This search looks for the pressure at which the volume per atom of LiNbS2 (P6_3/mmc) comes to 13.79 Å³, within 0.08 Å³, using PBEsol in VASP 6.6.1. For this question, the workflow performs runs at 0, 3, 6 and 12 GPa and at no intermediate setting.

A first run at 0 GPa returns 15.35 Å³. Because pressure lowers the volume per atom, a result that is too high points to 6 GPa as the next setting. That run gives 14.45 Å³. A linear estimate from the last two runs puts the target near 10.4 GPa. We run at 12 GPa, the closest available setting, and obtain 13.77 Å³. The result matches the target of 13.79 Å³ within the tolerance, and the search stops after three runs.